Search among 8 crystals of space group P-4m2 for an effective hole mass of 0.295 mₑ, within 0.006 mₑ. Each candidate is calculated separately with r2SCAN+D3(BJ), using GPAW. The structures used here are those relaxed with PBEsol. Earlier calculations give the band gap for each candidate, as listed below.

| candidate | band gap (eV) |
|---|---|
| ZnCd3S4 | 1.73 |
| Ga3InP4 | 1.79 |
| GaAlP2 | 1.91 |
| MgCd3S4 | 2.03 |
| GaBP2 | 0.63 |
| Al2BiAs | 0.59 |
| Cd3HgS4 | 1.08 |
| Al3InP4 | 1.87 |

Within crystals of space group P-4m2, earlier results show that candidates with a larger band gap mostly have a larger effective hole mass. The next candidate is chosen accordingly. For Al3InP4, the first candidate, the calculated effective hole mass is 0.336 mₑ. To lower the result, ZnCd3S4 is taken next, with a smaller band gap of 1.73 eV. It gives 0.364 mₑ. ZnCd3S4 breaks the rule of thumb: its result is further from the target. Other factors than the band gap matter here. The search continues. Since the value exceeds the target, we move to a smaller band gap and take Cd3HgS4, whose band gap is 1.08 eV. The result is 0.291 mₑ. This crystal meets the target 0.295 mₑ within the tolerance, so it is the one sought. The search ends after three runs.